## Films with (100) faces: selection by ionisation energy

Search among 11 films with (100) faces for an ionisation energy of 7.21 eV (tolerance 0.06 eV). Each candidate run separately, PBEsol in Quantum ESPRESSO.

Known values of band gap from previous calculations, per candidate:

```json
[
  {"candidate": "AlPS4(100)", "crystal structure": "I-4", "film": "8.3 Å", "band gap (eV)": 1.921},
  {"candidate": "Al2AsP(100)", "crystal structure": "Pmn2_1", "film": "5.9 Å", "band gap (eV)": 0.275},
  {"candidate": "AlGaO3(100)", "crystal structure": "C2/m", "film": "5.9 Å", "band gap (eV)": 3.209},
  {"candidate": "Al2Ga2P3Cl3(100)", "crystal structure": "C2", "film": "20.5 Å", "band gap (eV)": 1.153},
  {"candidate": "ZnGeN2(100)", "crystal structure": "Pna2_1", "film": "5.4 Å", "band gap (eV)": 1.615},
  {"candidate": "KNa2H3S3(100)", "crystal structure": "–", "film": "11 Å, K at the surface", "band gap (eV)": 2.948},
  {"candidate": "CsTlP2S6(100)", "crystal structure": "Imm2", "film": "14.2 Å", "band gap (eV)": 1.697},
  {"candidate": "Al5As4P(100)", "crystal structure": "I-4", "film": "17.8 Å", "band gap (eV)": 0.381},
  {"candidate": "Ga5As4P(100)", "crystal structure": "Imm2", "film": "6.0 Å", "band gap (eV)": 0.183},
  {"candidate": "Ga2InN3(100)", "crystal structure": "Cmc2_1", "film": "14.9 Å", "band gap (eV)": 1.161},
  {"candidate": "Hg5TeSe4(100)", "crystal structure": "I-4m2", "film": "4.4 Å", "band gap (eV)": 0.976}
]
```

Previous results for films with (100) faces: larger band gap, mostly higher ionisation energy. Used to order the candidates.

Began with KNa2H3S3(100), which gives 4.06 eV. Below target, so larger band gap next: AlGaO3(100), band gap 3.209 eV, gives 7.23 eV. This is the crystal sought. Search closed.